## Searching crystals that contain lead for a chosen minimum direct gap

In this example, the question is which of 13 crystals that contain lead has a minimum direct gap of 2.0 eV, within 0.1 eV. We calculate the minimum direct gap for one candidate at a time, using MS2 in GPAW. As a preparation step, all crystal structures were relaxed with PBEsol.

The mean atomic mass of each candidate is already known, as listed in the table below.

```
candidate	mean atomic mass (u)
PbCl2 (rutile)	92.7
SnPbO3 (P4mm)	74.8
Al2PbO4 (Ama2)	46.5
PbAs2O6 (P-31m)	50.3
PbZrO3 (I4/mcm)	69.3
TiPbSO2 (P4mm)	63.8
PbTiO3 (P4mm)	60.6
Cs2CdPbCl6 (Fm-3m)	79.8
Sn2Pb3Te4Se (Cm)	144.8
KPbBr3 (cubic perovskite)	97.2
PbS (rock salt)	119.6
RbPbBr3 (cubic perovskite)	106.5
Cs2CdPbI6 (Fm-3m)	134.7
```

Earlier results for crystals that contain lead show that those with a higher mean atomic mass mostly have a smaller minimum direct gap. We can use this to guide the choice.

First on the list is PbTiO3, which gives a minimum direct gap of 2.5 eV. That is too high, so next is a crystal with a higher mean atomic mass: SnPbO3, at 74.8 u. It gives 2.7 eV. Contrary to expectation, SnPbO3 moved the result away from the target. The mean atomic mass alone does not decide the outcome, and the search goes on. Because the result is too high, we choose PbCl2, whose mean atomic mass of 92.7 u is higher. Its result is 3.3 eV. The result for PbCl2 moved away from the target, against the rule of thumb. So mean atomic mass is not all that counts, and the search continues. Because the result is too high, we choose Cs2CdPbI6, whose mean atomic mass of 134.7 u is higher. Its result is 2.0 eV. Here we have found the crystal we wanted, after four runs.